# Picking from crystals that contain niobium by formation energy

Search among 13 crystals that contain niobium for a formation energy of -0.7714 eV/atom, tolerance 0.0800 eV/atom. Each candidate run separately with PBE in CP2K.

Below is the volume per atom for every candidate, taken from earlier calculations.

| candidate | structure | volume per atom (Å³) |
|---|---|---|
| NbP | Cmcm | 15.48 |
| Ta3NbN4 | Pmm2 | 10.84 |
| KNbS3 | R3m | 24.45 |
| LuNbPb2O6 | Fm-3m | 14.62 |
| Ti3Nb2N5 | R-3m | 10.07 |
| TaNbSb2 | Cm | 21.74 |
| TaNbSe5 | I4mm | 40.29 |
| NbInO4 | Cmmm | 12.85 |
| TiNbSi4 | C2/m | 14.80 |
| Nb2V4N3 | C2/m | 11.65 |
| Ta2NbCo9 | P4/mmm | 11.92 |
| HfNbGe2 | P4/mmm | 19.24 |
| Ta3NbWMo3 | Cmm2 | 16.93 |

For crystals that contain niobium, a larger volume per atom mostly goes with a higher formation energy. That is from earlier results. We use it to pick the next candidate.

First calculation, Ta3NbN4: -1.2721 eV/atom. This is below the target, so a crystal with a larger volume per atom is next: Ta3NbWMo3, with 16.93 Å³. It gives -0.0868 eV/atom. From the last two results, a straight line points to a volume per atom of about 13.41 Å³. Ran NbInO4 (12.85 Å³): -2.1433 eV/atom. Linear estimate for volume per atom: 15.57 Å³. NbP is closest among those left, with 15.48 Å³. Value -0.7737 eV/atom. This is the crystal we were looking for. The search ends.